Screening crystals of three elements for a given linear thermal expansion coefficient at 300 K

Among 16 crystals of three elements, we look for a linear thermal expansion coefficient at 300 K of 20 ×10⁻⁶/K, within 1 ×10⁻⁶/K. The linear thermal expansion coefficient at 300 K of each candidate is calculated in turn, with PET-OMAD-S in UPET.

From earlier calculations we already know the shear modulus of every candidate. These values are collected in the following table.

```
candidate,shear modulus (GPa)
Al2NiCu (R3m),38.0
TaVN2 (P-6m2),215.4
Na2AgSn (F-43m),16.0
Al2NiRh (P4/mmm),72.3
MgPtSb (half-Heusler),34.7
IrSbS (P2_13),86.9
InAgSe2 (R-3m),24.1
K2PtCl4 (P4/mmm),8.7
LiBeAs (P4/nmm),35.6
NiIrSi4 (P4/mmm),52.4
AlB2N3 (Cmc2_1),201.1
YAuPb (half-Heusler),33.5
TaW2Mo (P4/mmm),93.5
SrCuO2 (P4/mmm),65.6
ZrAlCu2 (Heusler),38.7
ScPdSb (half-Heusler),44.1
```

Earlier results for crystals of three elements suggest a trend: a higher shear modulus usually comes with a smaller linear thermal expansion coefficient at 300 K. The choice of candidates follows this trend.

1. We begin with MgPtSb, which gives 13 ×10⁻⁶/K.
2. Since we are below the target, we move to a lower shear modulus. The candidate is K2PtCl4 (8.7 GPa), and it gives 43 ×10⁻⁶/K.
3. From the last two results, a straight line suggests a shear modulus of roughly 28.6 GPa. Among the candidates still open, InAgSe2 is closest with 24.1 GPa. It gives 20 ×10⁻⁶/K.

So this crystal fits the target within the tolerance, and we stop here.